### Matching a required mean nearest-neighbour distance within crystals that contain barium

The mean nearest-neighbour distance is to be calculated, candidate by candidate, for 11 crystals that contain barium until one matches 2.0964 Å within 0.0080 Å. All runs use BLYP in SIESTA.

The following table gives the known mean atomic mass of every candidate.

```
candidate                  mean atomic mass (u)
BaTiO3 (P4mm)                             46.64
BaCaHf2O6 (P4/mmm)                        63.04
Ba2ZrTiO6 (Fm-3m)                         50.97
Ba2NbSnO6 (P4/mmm)                        58.23
Ba2LuNbO6 (Fm-3m)                         63.85
Ba2YNbO6 (Fm-3m)                          55.25
BaSrTi2O6 (I4mm)                          41.67
Ba3MgNb2O9 (P-3m1)                        51.07
Ba3MgO (Pm-3m)                            90.46
BaTiO3 (cubic perovskite)                 46.64
Ba2ZrSnO6 (Fm-3m)                         58.06
```

Among crystals that contain barium, previous calculations indicate that those with a higher mean atomic mass tend to have a larger mean nearest-neighbour distance. The search uses this trend.

1. The first candidate is BaSrTi2O6, with a mean nearest-neighbour distance of 2.0833 Å.
2. Since the value lies below the target, we choose BaTiO3 (P4mm), a crystal with a higher mean atomic mass (46.64 u). It returns 2.0992 Å.

This crystal meets the target of 2.0964 Å within the tolerance, so the search stops here.